### The minimum direct gap of crystals of space group R-3m and the search for a target value

The aim is to find which of 11 crystals of space group R-3m has a minimum direct gap of 6.9 eV, within 0.2 eV. The minimum direct gap is calculated for one candidate at a time with G0W0@r2SCAN in VASP 6.6.1. The calculations used crystal structures that had been relaxed beforehand with r2SCAN. The candidates and their known mean atomic masses are listed in the table.

| candidate | mean atomic mass (u) |
|---|---|
| ZnCN2 | 26.4 |
| HfTi3O8 | 37.5 |
| MgCN2 | 16.1 |
| BaCN2 | 44.3 |
| Sc2AlIn2N5 | 41.7 |
| YSc2In2N5 | 47.8 |
| BaTiF6 | 37.4 |
| MgO | 20.2 |
| KN3 | 20.3 |
| Zr3HfO8 | 48.3 |
| Sc2GaIn2N5 | 45.9 |

The next candidate was chosen using a trend from earlier results for crystals of space group R-3m: a higher mean atomic mass mostly goes with a smaller minimum direct gap.

The first calculation, for HfTi3O8, gives 2.8 eV. Too low, so a crystal with a lower mean atomic mass is tried: MgCN2, at 16.1 u, which gives 6.9 eV. This is within the tolerance, and the search ended after two runs with this crystal.